## Which of the crystals of space group Pm-3n has the wanted longitudinal speed of sound?

Using PET-OMAD-S in UPET, we calculate the longitudinal speed of sound of 9 crystals of space group Pm-3n one at a time until one reaches 4.295 km/s, within 0.040 km/s. Earlier calculations give the mean nearest-neighbour distance of each candidate:

| candidate | mean nearest-neighbour distance (Å) |
|---|---|
| Nb3Al | 2.649 |
| GaMo3 | 2.528 |
| Cr3Si | 2.299 |
| AlW3 | 2.551 |
| W3Si | 2.523 |
| Zr3Sn | 2.862 |
| V3Ir | 2.433 |
| V3Au | 2.474 |
| Nb3Rh | 2.631 |

The choice follows a trend seen in earlier results for crystals of space group Pm-3n. Those with a larger mean nearest-neighbour distance mostly have a lower longitudinal speed of sound. First we calculate V3Ir, which gives a longitudinal speed of sound of 5.945 km/s. That is too high, so we turn to a crystal with a larger mean nearest-neighbour distance: Nb3Al, with 2.649 Å. It gives 5.160 km/s. Too high. A larger mean nearest-neighbour distance should help, so we try Zr3Sn (2.862 Å) and get 4.275 km/s. The result lies within the tolerance of the target, which makes this the crystal we seek.